## Tuning the density of CuRhO2 (R-3m) by biaxial strain in the (0001) plane

Target: a density of 7.086 g/cm³ within 0.010 g/cm³ for CuRhO2 (R-3m). Variable: biaxial strain in the (0001) plane. Calculations: r2SCAN, VASP. The admissible settings are -0.8, 0, +0.8 and +1.6 %, and no others.

First result, at 0 %, is 7.008 g/cm³. The value is too low. Given that stretching a crystal usually lowers its density, the appropriate next setting is -0.8 %. The run with -0.8 % gives 7.079 g/cm³. The target is 7.086 g/cm³, and this result is within the tolerance. Total: two runs.